Our target is a Fermi velocity of 2.5 ×10⁵ m/s, within 0.2 ×10⁵ m/s, among 10 crystals of three elements. Candidates are calculated one at a time with PBEsol in FLEUR. All structures were taken from an earlier relaxation with r2SCAN.

For guidance we list the known mean atomic mass of each candidate:

| candidate | mean atomic mass (u) |
|---|---|
| W2SiGe (Cmmm) | 117 |
| NbCo2Ni (P4/mmm) | 67 |
| Cu2AgSn (Heusler) | 88 |
| TiMoN2 (P-6m2) | 43 |
| SnSF2 (P4/mmm) | 47 |
| GaSnTe2 (P4/mmm) | 111 |
| TiTaC (R3m) | 80 |
| Cu2SbBr (R-3m) | 82 |
| Al2CuRh (P4/mmm) | 55 |
| TiSiN2 (R-3m) | 26 |

We are guided by earlier results for crystals of three elements, in which a higher mean atomic mass mostly came with a higher Fermi velocity. The first candidate is GaSnTe2, with a Fermi velocity of 5.7 ×10⁵ m/s. The result exceeds the target, which points to a lower mean atomic mass. We therefore take TiTaC (80 u) and obtain 3.6 ×10⁵ m/s. A linear estimate from the two latest results points to a mean atomic mass around 64 u, and NbCo2Ni (67 u) is the nearest candidate still left. It gives 2.4 ×10⁵ m/s. This meets the target of 2.5 ×10⁵ m/s within the tolerance, so the search ends with this crystal.